To find the pressure that brings the change in volume per atom of NiPd3Ge4 (Pm) to -3.876 % within 0.300 %, a series of PBEsol calculations was run in VASP. Calculations are, however, available only at 2.5, 5, 7.5 and 10 GPa, so the answer must be drawn from these settings alone.

The first run, at 5 GPa, gives -3.088 %. To learn how the value responds, a second calculation is carried out at 2.5 GPa, the first having come out too high. It yields -1.615 %. Drawing a straight line through the two most recent results, one expects the target at roughly 6.3 GPa. At 7.5 GPa, the nearest available setting, the value is -4.435 %. Thus no available setting reproduces the target of -3.876 % to within the tolerance. It lies between the values obtained for the adjacent settings 5 GPa and 7.5 GPa. The closer is 7.5 GPa, with -4.435 %, and interpolating in a straight line between the two gives about 6.5 GPa.

The table that follows sets out all of these runs in the sequence in which they were performed.

\begin{tabular}{lr}
\hline
pressure (GPa) & change in volume (\%) \\
\hline
5 & -3.088 \\
2.5 & -1.615 \\
7.5 & -4.435 \\
\hline
\end{tabular}